Pressure needed to reach a target basal-plane lattice thermal conductivity at 300 K in BeSO4 (I-4)

For BeSO4 (I-4), the question is which pressure gives a basal-plane lattice thermal conductivity at 300 K of 21.31 W/(m K), within 0.20 W/(m K). Calculations with PET-MAD-S 1.6, run in UPET, are used to answer it. For this question, results exist at 0, 1.5, 3 and 4.5 GPa only.

At 1.5 GPa, the starting point, the result is 19.79 W/(m K).

The value falls short of the target, but from one run the direction cannot be known. A second run at 3 GPa gives 21.29 W/(m K).

That result is close enough to the target of 21.31 W/(m K), and no further runs are needed.